Target: a mean nearest-neighbour distance of 2.732 Å, within 0.030 Å, among 9 crystals of space group R32. Method: PBE in Quantum ESPRESSO, one candidate per run. The following table lists the candidates with their mean atomic mass, which is known beforehand.

| candidate | mean atomic mass (u) |
|---|---|
| CaHfS3 | 62.95 |
| ScFeO3 | 29.76 |
| BaTiAl2O6 | 33.52 |
| BaHfAl2O6 | 46.58 |
| Zr3O | 72.42 |
| SrHfAl2O6 | 41.61 |
| NaLiNb2S6 | 40.81 |
| Hf3W3Sb2 | 166.31 |
| BaZrAl2O6 | 37.85 |

For crystals of space group R32, earlier results suggest that the mean atomic mass and the mean nearest-neighbour distance mostly rise together. Candidates with a higher mean atomic mass are therefore expected to have a larger mean nearest-neighbour distance.

CaHfS3 is calculated first, and its mean nearest-neighbour distance is 2.601 Å. Since the value is too low, the next crystal should have a higher mean atomic mass. The choice is Zr3O, at 72.42 u, and it yields 2.273 Å. The rule of thumb fails for Zr3O, whose result moved away from the target. The mean atomic mass is not all that counts, and further candidates are tried. Because the last result falls short of the target, Hf3W3Sb2 is taken next for its higher mean atomic mass of 166.31 u. Its result is 2.736 Å. With this the search is complete. This crystal meets the target of 2.732 Å within the tolerance.